## Target Young's modulus: a search among crystals of space group Cmm2

This memo tracks a search through 8 crystals of space group Cmm2 for a Young's modulus of 247 GPa, within 8 GPa. Each candidate is run separately with PBEsol in the unnamed plane-wave code. We already have the mean nearest-neighbour distance of every candidate from earlier calculations. The table sums it up.

| candidate | mean nearest-neighbour distance (Å) |
|---|---|
| TaNbW2 | 2.73 |
| Si5Sn2Pb | 2.48 |
| Mg2Bi3SbO12 | 2.05 |
| MgCd3Se2S2 | 2.51 |
| Cs3Rb3IBr2Cl3 | 3.47 |
| Ba3HfTi2O9 | 2.10 |
| Mg2TaSb3O12 | 1.99 |
| Nb2VWO8 | 1.96 |

Among crystals of space group Cmm2, those with a larger mean nearest-neighbour distance mostly have a lower Young's modulus, judging by earlier results. That shapes which candidate we try. Our first run is on MgCd3Se2S2, which gives 44 GPa. That is too low, so we move to a crystal with a smaller mean nearest-neighbour distance: Nb2VWO8, at 1.96 Å. It gives 287 GPa. Linear estimate from the last two results: a mean nearest-neighbour distance of about 2.05 Å. Among the candidates left, Mg2Bi3SbO12 is closest (2.05 Å) and gives 178 GPa. Too low. Next is Mg2TaSb3O12, whose mean nearest-neighbour distance is smaller at 1.99 Å, and it gives 240 GPa. So this is the one, and the search ends here.